### A target shear modulus among crystals of space group I-4m2

Calculations with PET-OMAD-S in UPET are used to find which of 10 crystals of space group I-4m2 has a shear modulus of 9.9 GPa. Candidates are taken one by one, and a deviation of up to 2.0 GPa is accepted. The table below gives the mean nearest-neighbour distance of every candidate, taken from earlier calculations.

\begin{tabular}{lr}
\hline
candidate & mean nearest-neighbour distance (Å) \\
\hline
Si2Ge3Sn & 2.4500 \\
Cd3Te2S & 2.6825 \\
Mg2ZnTe3 & 2.7156 \\
GaIn4As4N & 2.4604 \\
Al2InAs2P & 2.4554 \\
HfPtRuSi2 & 2.4619 \\
LiIn2BiSe2 & 2.6276 \\
SiGe5 & 2.4281 \\
Al3PN2 & 1.9998 \\
AlIn2Sb2N & 2.4438 \\
\hline
\end{tabular}

The search relies on a trend seen in earlier results for crystals of space group I-4m2. Those with a larger mean nearest-neighbour distance mostly have a lower shear modulus.

The search starts with GaIn4As4N, which gives 29.5 GPa.

The value lies above the target, so the next candidate needs a larger mean nearest-neighbour distance. LiIn2BiSe2, with 2.6276 Å, gives 9.8 GPa.

The result meets the target value 9.9 GPa. This crystal is the one sought, found after two runs.